## Finding a crystal with a set density among crystals of the CsCl type that contain palladium

Among 12 crystals of the CsCl type that contain palladium, we look for one with a density of 7.84 g/cm³, within 0.10 g/cm³. The density is calculated with PBEsol in Quantum ESPRESSO 7.5 for one candidate after another.

We start from the mean atomic mass of the candidates, known in advance and given in the following table.

```json
[
  {"candidate": "BePd", "mean atomic mass (u)": 57.72},
  {"candidate": "MnPd", "mean atomic mass (u)": 80.68},
  {"candidate": "CdPd", "mean atomic mass (u)": 109.41},
  {"candidate": "HfPd", "mean atomic mass (u)": 142.46},
  {"candidate": "NiPd", "mean atomic mass (u)": 82.56},
  {"candidate": "MgPd", "mean atomic mass (u)": 65.36},
  {"candidate": "GaPd", "mean atomic mass (u)": 88.07},
  {"candidate": "PdGe", "mean atomic mass (u)": 89.53},
  {"candidate": "CuPd", "mean atomic mass (u)": 84.98},
  {"candidate": "LiPd", "mean atomic mass (u)": 56.68},
  {"candidate": "FePd", "mean atomic mass (u)": 81.13},
  {"candidate": "InPd", "mean atomic mass (u)": 110.62}
]
```

Earlier results for crystals of the CsCl type that contain palladium show that those with a higher mean atomic mass mostly have a higher density. We use this to guide the choice. First we calculate InPd and find 10.76 g/cm³. Since we are above the target, we choose a crystal with a lower mean atomic mass. MnPd, at 80.68 u, gives 9.25 g/cm³. The value lies above the target. Moving to a lower mean atomic mass, we calculate BePd, whose mean atomic mass is 57.72 u, and get 8.74 g/cm³. The result is above the target. We therefore try LiPd, with a lower mean atomic mass of 56.68 u, and obtain 7.41 g/cm³. The search stops here without finding the crystal. The rule we followed, together with what we have computed, points to a mean atomic mass between 56.68 u and 57.72 u, but no candidate left to try has a value there. Of the crystals examined, LiPd came nearest, with 7.41 g/cm³.